Worked example: searching point defects in crystals that contain silicon for a given substitution energy

We are given 10 point defects in crystals that contain silicon and need one with a substitution energy of 0.51 eV, to within 0.10 eV. Candidates are calculated one by one using PBEsol in CP2K. Before starting, we collect the distance to the site's neighbours of each candidate from earlier calculations in a table.

| candidate | crystal structure | defect | mean distance to neighbours (Å) |
|---|---|---|---|
| BaSi2 | P6/mmm | Ca-doped, cell of 36 atoms | 3.37 |
| Ti5Si3 | P6_3/mcm | Ga-doped, cell of 32 atoms | 2.73 |
| Si2Ge3Sn | P3m1 | Bi-doped, cell of 24 atoms | 2.73 |
| Si4GeC3 | P-4m2 | P-doped, cell of 32 atoms | 2.22 |
| SrSi2 | I4_1/amd | K-doped, cell of 30 atoms | 3.29 |
| CaLi2SiO4 | I-42m | Ge-doped, cell of 32 atoms | 1.78 |
| Si7Ge | P-42m | Sb-doped, −2.25% biaxial strain in the (001) plane, cell of 32 atoms | 2.56 |
| Pt3SiGe | Cmcm | Sn-doped, cell of 30 atoms | 2.70 |
| Ba2SiO4 | Pnma | Sn-doped, cell of 28 atoms | 1.96 |
| Co3NiSi8 | Pmmm | Cu-doped, cell of 24 atoms | 2.38 |

To guide the choice, we use a trend from earlier results for point defects in crystals that contain silicon: those with a larger distance to the site's neighbours mostly have a lower substitution energy.

For Bi-doped Si2Ge3Sn, the first candidate, the result is 1.18 eV. Too high, then. Next is K-doped SrSi2, whose distance to the site's neighbours of 3.29 Å is larger, and it yields 1.74 eV. Here the rule of thumb fails: K-doped SrSi2 lies further from the target, so more than distance to the site's neighbours matters. The search proceeds. To bring the value down, Ca-doped BaSi2 is calculated (distance to the site's neighbours 3.37 Å, larger): 0.45 eV. This is the crystal we were looking for, so the search ends.